A crystal with a band gap of 1.88 eV (tolerance 0.10 eV) is sought among 10 crystals of three elements. Each candidate is calculated in turn, using AM05 in SIESTA 5.4.2. Geometries: relaxed earlier with PBE.

The mean atomic mass, already known, is listed for each candidate:

\begin{tabular}{lrr}
\hline
candidate & structure & mean atomic mass (u) \\
\hline
Si2GeN4 & Pm & 26.40 \\
LuScP2 & P4/mmm & 70.47 \\
AlGaO3 & R3 & 28.94 \\
In8CuAu & C222 & 117.91 \\
HfNiO3 & R-3 & 57.04 \\
Sr3Ti2O7 & I4/mmm & 39.22 \\
Al2In3P5 & R3m & 55.33 \\
AlWN2 & Cm & 59.71 \\
ScAlN2 & Pmc2\_1 & 24.99 \\
Cr2AlC & P6\_3/mmc & 35.75 \\
\hline
\end{tabular}

Among crystals of three elements, earlier results indicate that a higher mean atomic mass mostly goes with a smaller band gap. The choice of candidates was guided by this. First run, AlGaO3: band gap 3.52 eV. Since the result is too high, AlWN2 follows, its mean atomic mass being higher at 59.71 u. It gives 0.00 eV. A straight line through the last two results puts the target at a mean atomic mass of about 43.28 u. Of those left, Sr3Ti2O7 comes nearest (39.22 u) and gives 1.82 eV. Sr3Ti2O7 gives 1.82 eV, which is accepted.